For Nb3VSe4S4 (P-3m1), we seek the biaxial strain in the (0001) plane giving an in-plane stress of -3.6 GPa, with a tolerance of 0.3 GPa, from PBE+D3(BJ) calculations carried out in GPAW 26.7.0. Calculations are available only at -2, -1, +1 and +2 %.

Starting at -1 %, we obtain -1.8 GPa. The value so far is too high. Since more stretching needs more tensile stress, the next run used -2 %, which gave -3.8 GPa.

This result lies within the tolerance, which ends the search after two runs. Exactly -3.6 GPa would follow at about -1.90 %, by interpolation between the runs.